Using Quantum ESPRESSO with PBE, we determined which share of Pb replaced by Cd brings the lattice parameter a of SnPb2S3 (P2_1/m) to 7.31 Å, allowing a deviation of 0.02 Å. Runs are available at 0, 25, 50, 75 and 100 % and at no other settings.

A calculation at 75 % gives a value of 7.04 Å.

Since the first value is below the target and its dependence on the setting is not yet known, a second run at 100 % was made. The result is 6.85 Å.

The last two values, joined by a straight line, point to about 39 %. Since 50 % is the closest available setting, it was used next and gives 7.15 Å.

From the last two runs, a linear estimate puts the target at approximately 23 %. At 25 %, the closest available setting, the value is 7.20 Å.

This moves towards the target but does not reach it. Continuing in the same direction to 0 % yields 7.31 Å.

This lies within the tolerance, and the search ends here.